The target is an in-plane stress of -2.15 GPa for FeRuBi2O6 (R3). A deviation of up to 0.20 GPa is acceptable. We change the biaxial strain in the (0001) plane and calculate with PBEsol in VASP. Only the following settings can be chosen for a run: -1, -0.5, +0.5 and +1 %.

Let us start with +0.5 %. The result is 1.21 GPa.
The current value is too high. Here the physics helps, since more stretching needs more tensile stress. The next setting is therefore -1 %. It gives -2.20 GPa.
This result is within the tolerance. No more runs are needed.
We can also estimate the exact setting. Interpolating between the runs, exactly -2.15 GPa is reached at about -0.978 %.